## Screening crystals of space group R-3m by elastic constant C33

Which of the 12 crystals of space group R-3m has an elastic constant C33 of 39.7 GPa, within 1.0 GPa, is found by calculating candidates in turn with rev-vdW-DF2 in VASP 6.6.1.

The following table lists the formation energy of each candidate, known from earlier calculations.

```
candidate	formation energy (eV/atom)
SnPbBr4	-1.0724
SnPbCl4	-1.1948
La2GeBr2	-1.6827
AlSiTe	-0.2479
CoCl2	-0.6836
Sb4Se3	-0.1933
La2GeI2	-1.4890
MgCl2	-2.0668
As2Te2Se	-0.0715
La2GeCl2	-1.8136
AlSiSe	-0.5101
SnPbI4	-0.8819
```

In earlier results for crystals of space group R-3m, the formation energy and the elastic constant C33 mostly rise together: a higher formation energy, a higher elastic constant C33. This trend guides the search among the candidates. We start with La2GeI2. The result is 29.6 GPa. Since the value is below the target, we move to a higher formation energy and take SnPbI4, whose formation energy is -0.8819 eV/atom. The result is 19.5 GPa. SnPbI4 breaks the rule of thumb: its result is further from the target. Other factors than the formation energy matter here. The search continues. To raise the result, As2Te2Se is taken next, with a higher formation energy of -0.0715 eV/atom. It gives 39.8 GPa. This crystal meets the target 39.7 GPa within the tolerance, so it is the one sought. The search ends after three runs.